## Thickness of a film with (010) faces and the density of states near the Fermi level of NiSb2 (Pnnm): locating a target value

Exercise: at which thickness of a film with (010) faces does the density of states near the Fermi level of NiSb2 (Pnnm) reach 0.441 states/eV per atom, within 0.020 states/eV per atom? We answer this with calculations using r2SCAN+rVV10 in the unnamed plane-wave code. A calculation is possible at 6.3, 9.4, 12.5 and 15.7 Å, but at no other setting.

The first run is at 9.4 Å. It gives 0.509 states/eV per atom. We are too high, but one run cannot show the way. The next run is at 6.3 Å. It gives 0.832 states/eV per atom. This is further from the target than before. So we go the other way, to 15.7 Å. There we get 0.441 states/eV per atom. This value is close enough to the target of 0.441 states/eV per atom. The search stops here.